This search looks for the pressure that gives GeO (P4/nmm) a band gap of 0.74 eV, within 0.01 eV. All runs use LDA (VWN) in FLEUR MaX-R8.1. Before these calculations, the geometries were relaxed with r2SCAN+rVV10. The available settings are 0, 0.5, 1 and 1.5 GPa. No others can be run.

The first run is at 0 GPa. It gives 0.88 eV. An extreme setting was used for the first run. The value it gave was too high. The search can only move one way from there. 1 GPa came next. It gave 0.79 eV.

The last two points on a straight line give about 1.56 GPa for the target. The run goes to 1.5 GPa, the nearest option, and gives 0.75 eV. This lies within the tolerance. The search ends.